Among 10 crystals of space group P3m1, one was sought whose volume per atom came to 27.854 Å³, to within 0.500 Å³. The candidates were calculated one by one with PET-MAD-S 1.6, using UPET 0.3.1.

For every candidate, the mean atomic mass had been known beforehand. The values are given below.

| candidate | mean atomic mass (u) |
|---|---|
| AlGaIn4As6 | 83.79 |
| GaInSb2 | 107.02 |
| AlInAsN | 57.68 |
| Al2GaBAs4 | 54.27 |
| Ge8Sn4Te8Se3S | 97.74 |
| La2InAu2Ge | 143.20 |
| AlGa4InP6 | 50.54 |
| MgZn2Te2Se | 81.54 |
| Hg2PbSeS2 | 125.25 |
| Ti3Al2RuN2 | 40.83 |

Earlier results for crystals of space group P3m1 had shown that those with a higher mean atomic mass mostly had a larger volume per atom, and this guided the choice.

1. Starting with Al2GaBAs4, the calculation gave 20.587 Å³.
2. The value lay below the target. The next candidate therefore had a higher mean atomic mass: Ge8Sn4Te8Se3S, with 97.74 u, which gave 28.081 Å³.

It was thus the crystal that had been looked for, with a result matching the target of 27.854 Å³.